Using PET-OMAD-S in UPET, we look for the biaxial strain in its plane that brings the mean nearest-neighbour distance of WSeS (single layer) to 2.452 Å, allowing a tolerance of 0.002 Å. It should be kept in mind that the calculations were restricted to -2.4, -1.2, 0, +1.2 and +2.4 %.

A first calculation at −1.2 % gives a value of 2.434 Å.

The current value is too low, and the physics offers a clear guide here: stretching a crystal usually moves its atoms apart. Following this, the search turns to +1.2 %, where the value is 2.451 Å. With the result now inside the tolerance, the search ends. It required two runs in all.